**Search among crystals that contain lanthanum for a target net spin moment per atom**

The aim is to find, among 10 crystals that contain lanthanum, one with a net spin moment per atom of 0.349 μB within 0.020 μB. Candidates are calculated one at a time with PBEsol in SIESTA. Earlier calculations give the density of states near the Fermi level of each candidate, listed below.

```
candidate   structure  DOS within 0.2 eV of the Fermi level (states/eV per atom)
LaCoPS         P4/nmm                                                       0.64
LaFe2SbO6          R3                                                       0.40
La2ScRuO6      P4/mmm                                                       0.33
LaMnCu2        P4/mmm                                                       0.70
La2ScFeSe6      Fm-3m                                                       0.53
La2HfMnO6      P4/mmm                                                       0.39
La2ScFeO6      P4/mmm                                                       0.39
La2NiBiO6      P4/mmm                                                       0.23
LaCoAgGe2       I-4m2                                                       0.75
La2Co3           Cmce                                                       0.94
```

Earlier results for crystals that contain lanthanum show that those with a higher density of states near the Fermi level mostly have a larger net spin moment per atom. This guides the choice of candidates.

1. The search begins with LaCoAgGe2. Its net spin moment per atom is calculated as 0.255 μB.
2. Since the result is too low, La2Co3 is chosen next for its higher density of states near the Fermi level of 0.94 states/eV per atom. The result is 0.352 μB.

This matches the target of 0.349 μB within the tolerance, so the search is complete.